Target: a minimum direct gap of 5.0 eV, within 0.1 eV, among 13 crystals that contain beryllium. Each candidate is calculated with LDA (VWN) in FLEUR MaX-R8.1, one after the other. These calculations start from structures relaxed with another method, PBEsol.

The mean atomic mass of each candidate is already known and is listed below.

| candidate | structure | mean atomic mass (u) |
|---|---|---|
| BeS | wurtzite | 20.5 |
| BeSe | wurtzite | 44.0 |
| BeTe | wurtzite | 68.3 |
| MgZn2BeS4 | R3m | 36.5 |
| Na2Be2SbAs | P-6m2 | 43.4 |
| Be2HgS3 | P3m1 | 52.5 |
| ZnBeS2 | P3m1 | 34.6 |
| BeSnAs2 | I-42d | 69.4 |
| MgBeHgS3 | P3m1 | 55.0 |
| Zn2BeCd3S6 | P3m1 | 55.8 |
| ZnBeS2 | P-4m2 | 34.6 |
| BeSe | zinc blende | 44.0 |
| MgBeSe2 | R-3m | 47.8 |

Earlier results for crystals that contain beryllium show that those with a higher mean atomic mass mostly have a smaller minimum direct gap. The search uses this to choose the next candidate. The search starts with Zn2BeCd3S6, which gives 1.3 eV. To raise the result, the search moves to a lower mean atomic mass, choosing BeS (20.5 u). Its result is 5.0 eV. This crystal meets the target of 5.0 eV, found after two runs.